**Searching among crystals of space group R3m for a given volume per atom**

Calculations with PBE in GPAW 26.7.0 are used to find which of 13 crystals of space group R3m reaches a volume per atom of 18.6 Å³, within 0.5 Å³. We go through the candidates one by one. The mean atomic mass is already known for every candidate. It is listed below.

```
candidate    mean atomic mass (u)
Al2Ga3As5                      64
InBAsN                         54
HgPtAs2                       136
MgHfO3                         50
AlNiRhIr                       95
CaHfPN                         66
HgRuP2                         91
LiSbTe2                        96
AlGa3As3P                      61
MgZnSeS                        50
VGaC2                          36
MgZnIN                         58
Li4GaTl3Se8                    84
```

We can make use of earlier results for crystals of space group R3m. In those, the mean atomic mass and the volume per atom mostly rise together, so a higher mean atomic mass points to a larger volume per atom.

The search opens with MgHfO3, whose volume per atom turns out to be 14.3 Å³. Too low. To bring the value up, we move to a higher mean atomic mass. The next candidate is CaHfPN with 66 u, and it gives 16.7 Å³. A linear estimate from the last two results points to a mean atomic mass of about 79 u. Among the remaining crystals, Li4GaTl3Se8 is closest at 84 u, and it yields 27.1 Å³. The search ends here without a match. Judging by the results so far and the rule that guided the search, the wanted crystal should have a mean atomic mass between 66 u and 84 u. None of the untried candidates falls in that range. The closest result came from CaHfPN, at 16.7 Å³.